Which of 10 films with (110) faces that contain bismuth has a work function of 4.13 eV, within 0.05 eV? I calculate the work function with PBEsol in VASP, one candidate at a time. From earlier calculations, I already have the mean nearest-neighbour distance for every candidate:

```
candidate        crystal structure                     film  mean nearest-neighbour distance (Å)
Ga3Bi2As(110)                    –  13 Å, As at the surface                                 2.61
LiPd2Bi(110)                P4/mmm                    7.2 Å                                 2.71
GaBi(110)              zinc blende                   11.2 Å                                 2.73
Na3Bi(110)                   Fm-3m                   10.7 Å                                 3.19
PbBi(110)                   P4/mmm                    9.8 Å                                 3.33
LaNiBi(110)           half-Heusler                    7.0 Å                                 2.72
Ga2BiP(110)                      –    9 Å, P at the surface                                 2.48
Ti2Rh2BiAs(110)                  –   8 Å, Bi at the surface                                 2.50
CaBi2(110)                    Cmcm                    9.1 Å                                 3.15
Al2BiSb(110)                     –   8 Å, Bi at the surface                                 2.79
```

I chose candidates with this in mind: among films with (110) faces that contain bismuth, earlier results show that the work function is mostly smaller where the mean nearest-neighbour distance is larger.

My first calculation is for CaBi2(110) and gives 2.76 eV. Too low, so next comes Ti2Rh2BiAs(110) with a smaller mean nearest-neighbour distance of 2.50 Å, giving 4.16 eV. With this result, the search is complete. This is the crystal I was after.